Search over 10 crystals of space group Pmm2. Target effective electron mass: 0.226 mₑ within 0.020 mₑ. Each candidate is a separate PBEsol calculation in ABINIT.

For each candidate, the band gap is already known from earlier calculations. The values are:

| candidate | band gap (eV) |
|---|---|
| Ga2In2AsP3 | 0.5 |
| BaSn2PbO6 | 1.0 |
| Ga3As2P | 0.8 |
| BaCaPI | 0.5 |
| BaSrZrTiO6 | 2.3 |
| Pb2TeS | 0.3 |
| Ba2TiPbO6 | 0.4 |
| BaZr2PbO6 | 3.4 |
| BaSrZr2O6 | 3.3 |
| GaIn3P4 | 0.7 |

For crystals of space group Pmm2, earlier results link band gap and effective electron mass. A larger band gap mostly means a larger effective electron mass. The next candidate is chosen on that basis.

Starting candidate: Ga2In2AsP3, with 0.054 mₑ. The value is too low, so the search moves to a larger band gap. BaSn2PbO6 has 1.0 eV, and its result is 0.234 mₑ. This is the crystal that was looked for. The search ends here.